Screening crystals of space group Cc for a chosen band gap

Among 11 crystals of space group Cc, find one with a band gap of 2.8 eV (tolerance 0.2 eV). Calculations: GLLB-SC in GPAW 26.7.0, one candidate per run. Geometries come from an earlier relaxation with r2SCAN. The table gives the mean atomic mass, known beforehand for all candidates.

| candidate | mean atomic mass (u) |
|---|---|
| Si5GeN8 | 23.2 |
| SnSeS | 76.6 |
| AlIn2N3 | 49.8 |
| MgZn3O4 | 35.6 |
| Cu2SiSe3 | 65.3 |
| Na4SnO3 | 32.3 |
| Ga2TeSeS | 75.6 |
| ZnSiAsP | 49.8 |
| SnSiO4 | 35.1 |
| ZnInSiN3 | 41.7 |
| Ge2SiN4 | 32.8 |

Earlier results for crystals of space group Cc show that a higher mean atomic mass mostly goes with a smaller band gap, which guides the choice here. Cu2SiSe3 goes first and gives a band gap of 1.3 eV. Fell short. Next, AlIn2N3, whose mean atomic mass is lower at 49.8 u, gives 1.6 eV. As the value fell short of the target, MgZn3O4, whose mean atomic mass is lower at 35.6 u, was calculated next and gave 3.3 eV. Linear estimate: the target sits at a mean atomic mass near 39.8 u. Of the remaining candidates, ZnInSiN3 (41.7 u) is closest, giving 2.8 eV. So this one matches 2.8 eV, and the search ends here.